A work function of 3.84 eV, within 0.05 eV, is wanted from one of 11 films that contain magnesium. Calculations with PBEsol in GPAW test the candidates one after another.

We already know the mean nearest-neighbour distances from earlier calculations. They are:

| candidate | crystal structure | film | mean nearest-neighbour distance (Å) |
|---|---|---|---|
| Ba2Mg(101) | I4/mcm | 14.0 Å | 3.61 |
| MgCr4Al(110) | – | 8 Å, Mg at the surface | 2.32 |
| MgZn2(001) | C2/c | 7.2 Å | 2.73 |
| MgPd3(111) | Cu3Au type | 9.0 Å | 2.74 |
| MgPb(100) | C2/m | 11.0 Å | 3.11 |
| Li5Mg(10-10) | P-62m | 9.1 Å | 2.99 |
| MgTi(110) | CsCl type | 9.4 Å | 2.75 |
| MgCuBi(110) | half-Heusler | 6.7 Å | 2.67 |
| LiMgPdSn(110) | F-43m | 4.5 Å | 2.69 |
| Mg2Cu3Si(10-10) | P6_3/mmc | 12.9 Å | 2.53 |
| BaMg2Ge2(100) | I4/mmm | 9.2 Å | 2.80 |

In films that contain magnesium, a larger mean nearest-neighbour distance tends to come with a smaller work function. Earlier results show this, and it steers the next pick. We start with MgTi(110), which gives 3.66 eV. The value is too low. Next comes MgCuBi(110), whose mean nearest-neighbour distance is smaller, at 2.67 Å. It gives 4.20 eV. With a straight line through the last two results, we expect the target near a mean nearest-neighbour distance of 2.72 Å. We take MgZn2(001) (2.73 Å) and get 3.82 eV. So this crystal is the one. The search took three runs.